## Choosing the biaxial strain in the (100) plane at which In3SbAsP (Imm2) attains a required mean nearest-neighbour distance

For In3SbAsP (Imm2), which biaxial strain in the (100) plane gives a mean nearest-neighbour distance of 2.673 Å, within 0.001 Å? We answer this with calculations in SIESTA, using AM05. Runs are possible at -0.75, 0, +0.75 and +1.5 % and at no other settings.

At 0 %, the starting point, the result is 2.660 Å.

As things stand the result is too low. We know that stretching a crystal usually moves its atoms apart, and this points towards +1.5 %. That setting gives 2.673 Å.

Since this is close enough to 2.673 Å, the search ends at this point.